### Finding the pressure that gives BaTiO3 (cubic perovskite) a chosen density

Let me now determine at which pressure the density of BaTiO3 (cubic perovskite) equals 8.12 g/cm³ to within 0.10 g/cm³. I calculate it with r2SCAN, running the unnamed code. Keep in mind that the only settings I am able to compute are -2, -1, 0, 3, 7, 15, 30, 50, 75 and 100 GPa.

My first calculation is at 0 GPa. It gives 6.08 g/cm³. I have a value that is too low. Because pressure raises the density, the next setting to try is 15 GPa, and it yields 6.52 g/cm³. If the value changed linearly, the target would be reached at about 69.5 GPa. The closest available setting is 75 GPa. It gives 7.75 g/cm³. The linear estimate from the last two runs is about 93.0 GPa. The nearest setting I can use is 100 GPa, and there I obtain 8.13 g/cm³. The result lies within the tolerance of the target, so I am done after four runs.

Here I summarise all of the runs above, keeping the order in which I made them.

| pressure (GPa) | density (g/cm³) |
|---|---|
| 0 | 6.08 |
| 15 | 6.52 |
| 75 | 7.75 |
| 100 | 8.13 |